Calculations with PBEsol in VASP 6.6.1 are used to establish the biaxial strain in the (010) plane that gives Si3Ge3N8 (Pm) a band gap of 2.844 eV, to within 0.030 eV. The available settings are restricted to 0, +0.75, +1.5 and +2.25 %.

The initial run is carried out at +0.75 % and gives 3.002 eV. This is too high. Since one run does not show which direction to take, a second run is made at +2.25 %, giving 2.619 eV. A linear estimate from the last two results places the target near +1.37 %. The closest setting available is +1.5 %, which yields 2.825 eV. With this result inside the tolerance, the search is complete after three runs.